## Searching among crystals of space group I-42d for a wanted band gap

Using WC in GPAW 26.7.0, we calculate the band gap of one candidate at a time, looking among 11 crystals of space group I-42d for one that gives 2.7 eV within 0.1 eV. Before these calculations, the crystal structures had been relaxed with a different method, r2SCAN. Here is the mean atomic mass of each candidate, known before the search begins.

```
candidate  mean atomic mass (u)
GeS2                       45.6
GeSnP2                     63.3
CdGeP2                     61.7
MgGeN2                     31.2
GaAuTe2                   130.5
InAgSe2                    95.2
SnS2                       60.9
In2SnTe                   119.0
KGaTe2                     91.0
Lu2SnTe                   149.1
GePbP2                     85.4
```

A useful pattern from earlier results: among crystals of space group I-42d, a higher mean atomic mass mostly comes with a smaller band gap. We will use this as a guide. Our first calculation is for CdGeP2, with a result of 0.7 eV. To bring the value up toward the target, we try MgGeN2, with a lower mean atomic mass of 31.2 u. The result is 2.7 eV. This is within the tolerance of the target, so this crystal is the one we were looking for.